# Which share of Te replaced by O gives ZnTe (zinc blende) the entropy at 298 K we want?

The task is to find the share of Te replaced by O at which ZnTe (zinc blende) has an entropy at 298 K of 36.77 J/(K·mol of atoms), within 0.90 J/(K·mol of atoms). I use PET-OMAD-S in UPET for the calculations. For this exercise, runs are possible at 0, 25, 75 and 100 % only.

My first run, at 75 %, gives 29.14 J/(K·mol of atoms).

Too low, but from one point I do not know which way to move. A second run at 100 % gives 22.80 J/(K·mol of atoms).

By a straight line through the two most recent points, the target lies at about 45 %. At 25 %, the closest setting I can use, I get 37.04 J/(K·mol of atoms).

Close enough: the search finishes here, after three runs in total.